Of 14 crystals that contain aluminium, one was sought with a band gap of 0.992 eV, within 0.200 eV. The band gap was calculated candidate by candidate, using HSE06 in the unnamed code. The crystal structures had been relaxed with PBEsol before these calculations. Known beforehand, the mean atomic mass of each candidate is listed below.

```
candidate             mean atomic mass (u)
LaAl2GaO6 (R3)                       35.86
ScAlIn4As2N4 (P3m1)                  61.42
ScAl2GaN4 (Cm)                       28.08
Na4AlGaNi2F14 (C2/m)                 26.00
Al2CO (P-6m2)                        20.49
AlGaBi2 (R3m)                       128.67
La2YAlO6 (P4/mmm)                    48.97
AlInCO (P3m1)                        42.45
Al2GaIn2As5 (R3m)                    72.79
Al2AsP (P3m1)                        39.96
Al2HgSe2 (R-3m)                      82.50
AlGa2Sb4As (P-4m2)                   91.05
ScAlN2 (Pna2_1)                      24.99
Ga3AlN4 (R-3m)                       36.52
```

Among crystals that contain aluminium, a higher mean atomic mass had mostly gone with a smaller band gap in earlier results. The search was steered by this.

1. The first crystal calculated was Ga3AlN4, with a result of 2.663 eV.
2. Too high, so a crystal with a higher mean atomic mass was taken next: Al2GaIn2As5 (mean atomic mass 72.79 u). It gave 0.999 eV.

The value fell within the tolerance, so the search ended with this crystal.